Which of 14 gallium-doped crystals that contain oxygen has a substitution energy of 5.64 eV, within 0.20 eV? Substitution energy is calculated one candidate at a time with PET-OMat-S in UPET. From earlier calculations, the candidates have the following changes in volume per atom.

```
candidate,crystal structure,defect,change in volume (%)
In2Ge2O7,C2/m,"Ga-doped, cell of 33 atoms",0.26
SrCuO2,P4/mmm,"Ga-doped, cell of 32 atoms",0.88
Hf2SiSnO8,I-4m2,"Ga-doped, cell of 48 atoms",1.33
In2O3,R-3c,"Ga-doped, cell of 30 atoms",-2.11
CdSO4,Pmn2_1,"Ga-doped, cell of 24 atoms",-0.95
Cd2SiGeO6,R3,"Ga-doped, cell of 40 atoms",1.64
Mg2Zn5O7,R3m,"Ga-doped, cell of 42 atoms",0.60
Li6ZnO4,P4_2/nmc,"Ga-doped, cell of 44 atoms",0.53
Si3GeO8,P-4,"Ga-doped, cell of 24 atoms",1.76
Sc2Ge2O7,C2/m,"Ga-doped, cell of 33 atoms",0.28
MgSiO3,R-3,"Ga-doped, cell of 40 atoms",2.46
Mg2GeO4,spinel,"Ga-doped, cell of 56 atoms",0.65
NaSn2BiO6,R3,"Ga-doped, cell of 30 atoms",-1.75
SiO2,P4_12_12,"Ga-doped, cell of 24 atoms",3.69
```

Earlier results for gallium-doped crystals that contain oxygen show that those with a larger change in volume per atom mostly have a higher substitution energy. This guides the choice.

1. Ga-doped Cd2SiGeO6 first: 3.29 eV.
2. The result is too low, so Ga-doped SiO2 follows, its change in volume per atom larger at 3.69 %. Result 5.66 eV.

That meets the target. The search ends with this crystal after two runs.